### Fe2GeP (P-6m2): lattice parameter c as controlled by pressure

The question addressed here is what pressure gives Fe2GeP (P-6m2) a lattice parameter c of 5.3672 Å, to within 0.0030 Å. Each step is a calculation with PBE, carried out in VASP 6.6.1. The available settings are limited to 0, 2.5, 5, 7.5 and 10 GPa.

At 0 GPa, the starting point, the result is 5.3975 Å. The value so far is too high. Since pressure usually shortens the lattice parameters, the next run used 2.5 GPa, which gave 5.3825 Å.

A straight line through the last two runs reaches the target at about 5.1 GPa. The nearest available setting is 5 GPa, which gives 5.3685 Å. The result falls within the tolerance, which completes the search.